Goal of this workflow: a minimum direct gap of 0.41 eV (within 0.03 eV) for Ga3InTeSe3 (P3m1), reached by adjusting the biaxial strain in the (0001) plane. Each run is a PBE+D3(BJ) calculation in VASP. Only the following settings are available for runs: -2.4, -1.6, -0.8 and 0 %.

The first run, at 0 %, gives 0.35 eV. With the first run at the end of the range already too low, every remaining candidate lies on one side. The workflow picks −0.8 % and obtains 0.50 eV. Between −0.8 % and 0 %, two adjacent settings, the result crosses 0.41 eV, but neither lands within the tolerance. The nearest result is 0.35 eV, from 0 %. Interpolating linearly between them gives an estimate of about −0.32 %.